**Selecting a crystal from antimony-doped crystals by its change in volume per atom**

This part of the report searches 14 antimony-doped crystals for one with a change in volume per atom of 2.226 %, within 0.100 %, and the change in volume per atom of each candidate is calculated in turn with SevenNet-0 in SevenNet 0.13.0.

For each of the candidates, the distance to the site's neighbours had already been calculated previously, and the values are listed below.

| candidate | crystal structure | defect | mean distance to neighbours (Å) |
|---|---|---|---|
| Pb3TeSe2 | P-3m1 | Sb-doped, −1.5% biaxial strain in the (0001) plane, cell of 24 atoms | 3.17 |
| SiGe4Sn5 | R3m | Sb-doped, cell of 30 atoms | 2.90 |
| Re3MoTe4S4 | R3m | Sb-doped, cell of 48 atoms | 2.69 |
| Pt | fcc | Sb-doped, cell of 27 atoms | 2.85 |
| Al5GaAs3P3 | Cm | Sb-doped, cell of 24 atoms | 2.62 |
| Nb3Ga | Pm-3n | Sb-doped, cell of 32 atoms | 2.94 |
| CaCu2O3 | Pmmn | Sb-doped, cell of 48 atoms | 2.07 |
| RuO2 | P4_2/mnm | Sb-doped, cell of 24 atoms | 2.04 |
| FeCu2SnS4 | Fmm2 | Sb-doped, cell of 32 atoms | 2.59 |
| Sc2MnSe4 | I4_1/amd | Sb-doped, cell of 28 atoms | 2.72 |
| AgBiTe2 | R-3m | Sb-doped, cell of 28 atoms | 3.05 |
| KLaRu2O6 | Amm2 | Sb-doped, cell of 30 atoms | 2.04 |
| HfNi2Si2 | I4/mmm | Sb-doped, cell of 25 atoms | 2.48 |
| Cu3PS4 | Pmn2_1 | Sb-doped, cell of 64 atoms | 2.44 |

Earlier results for antimony-doped crystals show that those with a larger distance to the site's neighbours mostly have a smaller change in volume per atom, and this trend was used to guide the choice of candidates.

The first candidate is Sb-doped FeCu2SnS4, whose change in volume per atom comes out as 0.306 %.

Since the result is too low, I chose a crystal with a smaller distance to the site's neighbours next, namely Sb-doped RuO2 (2.04 Å), and it gives 2.161 %.

This meets the target of 2.226 % within the tolerance, so the search ends with this crystal after two runs.